At what strain along [100] under uniaxial stress does the density of Al2GaB3N6 (Cm) reach 4.07 g/cm³, within 0.01 g/cm³? We answer this with SevenNet-0+D3(BJ) calculations in SevenNet 0.13.0. The calculations can be done at -3, -1.5, 0, +1.5 and +3 %. No other settings are available.

We start at -3 %. The result is 4.11 g/cm³. The last value was too high. Since stretching a crystal usually lowers its density, the right move is toward 0 %. The result there is 4.05 g/cm³. A straight line through the last two points meets the target at roughly -1.0 %. So we try -1.5 % next. The result is 4.08 g/cm³. That is within the tolerance, so the search stops here.